Finding the strain along [1-100] under uniaxial stress at which SiC (P3m1) reaches the wanted refractive index at 193 nm

You want to know what strain along [1-100] under uniaxial stress brings the refractive index at 193 nm of SiC (P3m1) to 3.76, give or take 0.01. I find out with mBJ in VASP 6.6.1. The geometries are those relaxed with HSE06, a separate step with another method. Keep in mind that the setup allows -2, -1, 0, +1 and +2 % and nothing else.

The first run, at 0 %, gives 3.82. Too high so far, and one point does not show which way to move. A second run at −1 % gives 3.78. The value moves toward the target without reaching it, so I go on to −2 % and get 3.76. This lies within the tolerance, so I stop the search.

For reference, this table collects every run from the text above, in the order in which I ran them.

```
strain (%)	refractive index at 193 nm
0	3.82
-1	3.78
-2	3.76
```